The aim is to locate the share of P replaced by Sb for which the Debye temperature of AlInAsP (P3m1) comes to 269.8 K within 3.0 K, using PET-OMat-S+D3(BJ) in UPET. Only 0, 33.3, 66.7 and 100 % are available as settings for the runs.

At 33.3 %, the first result is 293.4 K. The value is above the target. With only one run there is no way to know which direction helps, so a second calculation at 0 % follows and yields 314.5 K.

A linear estimate from the last two results points to roughly 71 %. Running at 66.7 %, the nearest setting to that, gives 268.5 K. That falls within the tolerance, so no further runs are needed.